# A wanted band gap among crystals that contain silicon

For 10 crystals that contain silicon, a band gap of 1.672 eV is sought, within 0.200 eV. One candidate at a time is calculated, using HSE06 in VASP 6.6.1. For the structures, an earlier relaxation with PBEsol was used. The table below gives the known mean atomic mass of every candidate.

```
candidate          mean atomic mass (u)
Si4GeSn (P-1)                     50.61
MgSiN2 (P3m1)                     20.10
SiGeSnPbO8 (Pmmm)                 46.22
Hf2TiSiO8 (I-4m2)                 46.74
SiGe5 (I-4m2)                     65.21
Zr2SiSnO8 (Pmmm)                  38.10
SiGePb2O8 (Pmmm)                  53.59
SiGe2SnO8 (Cmmm)                  35.00
Hf2TiSiO8 (Imm2)                  46.74
TiSiCO6 (P2)                      20.44
```

It has been found for crystals that contain silicon that, where the mean atomic mass is higher, the band gap is mostly smaller. This guides the search.

For Zr2SiSnO8, taken first, a band gap of 3.340 eV is found. Too high a value is found. Next comes Si4GeSn, whose mean atomic mass is higher, at 50.61 u. The result is 1.007 eV. The value is too low. The next candidate, SiGeSnPbO8, has a lower mean atomic mass (46.22 u). For it, 1.748 eV is obtained. This is the crystal that was looked for, and the search ends.